Which of the crystals of space group P6_3mc has the maximum zone-centre phonon frequency without LO shift I am after

Target: a maximum zone-centre phonon frequency without LO shift of 432.4 cm⁻¹, within 30.0 cm⁻¹, among 14 crystals of space group P6_3mc. Calculations are PET-MAD-S 1.6 in UPET 0.3.1, one candidate per run.

I collected the bulk modulus of the candidates from earlier calculations:

<table>
<tr><th>candidate</th><th>bulk modulus (GPa)</th></tr>
<tr><td>NaZnP</td><td>41</td></tr>
<tr><td>Ti2VSiC2</td><td>183</td></tr>
<tr><td>RbSnAs</td><td>26</td></tr>
<tr><td>Al5PC3</td><td>130</td></tr>
<tr><td>MgAuAs</td><td>77</td></tr>
<tr><td>NbSiC2</td><td>200</td></tr>
<tr><td>ZnTlGe</td><td>43</td></tr>
<tr><td>ZnHgSe2</td><td>52</td></tr>
<tr><td>KSnP</td><td>31</td></tr>
<tr><td>K6ZnTe4</td><td>16</td></tr>
<tr><td>TaSiC2</td><td>207</td></tr>
<tr><td>K6MgTe4</td><td>16</td></tr>
<tr><td>ZrSi2C3</td><td>173</td></tr>
<tr><td>SiGe</td><td>78</td></tr>
</table>

I go by a trend among crystals of space group P6_3mc: a higher bulk modulus usually comes with a higher maximum zone-centre phonon frequency without LO shift. Candidate 1 is Al5PC3. Result: 880.5 cm⁻¹. Above target. Next candidate: K6ZnTe4, bulk modulus 16 GPa, which is lower. It gives 158.1 cm⁻¹. The last two results point, along a straight line, to a bulk modulus near 59 GPa. I ran ZnHgSe2, whose bulk modulus is 52 GPa, and got 227.3 cm⁻¹. That falls short, so I went to a higher bulk modulus with SiGe (78 GPa): 412.3 cm⁻¹. That matches 432.4 cm⁻¹ within tolerance, so I have my crystal.